**Finding a chosen minimum direct gap among crystals that contain scandium**

Which of 11 crystals that contain scandium has a minimum direct gap of 3.64 eV, within 0.10 eV? The minimum direct gap is calculated for one candidate at a time. The calculations use PBE in CP2K. The geometries were not relaxed in this step. They had been relaxed with PBE+D3(BJ) before.

The table lists the mean atomic mass of each candidate. These values are already known.

```
candidate    structure  mean atomic mass (u)
ScAlO3            P3m1                 23.99
ScAuO2            P3m1                 68.48
ScAuI4            C2/m                124.92
ScTaCl8             P2                 50.95
ScVCl8              P2                 37.95
ScSb3Te4Se2         Pm                107.86
ScVAs2Cl2           Pm                 52.77
ScSbTeSe2          R3m                 90.45
ScAuBr4           C2/m                 93.59
ScNbCl8             P2                 42.15
YScCl6              R3                 43.32
```

Among crystals that contain scandium, a higher mean atomic mass mostly goes with a smaller minimum direct gap. Earlier results show this. We use it to pick the next candidate.

First comes ScNbCl8. Its result is 1.47 eV. The result is below the target. A crystal with a lower mean atomic mass is needed. ScAlO3 has a mean atomic mass of 23.99 u, and it gives 3.58 eV. The search ends here. This crystal is the one sought.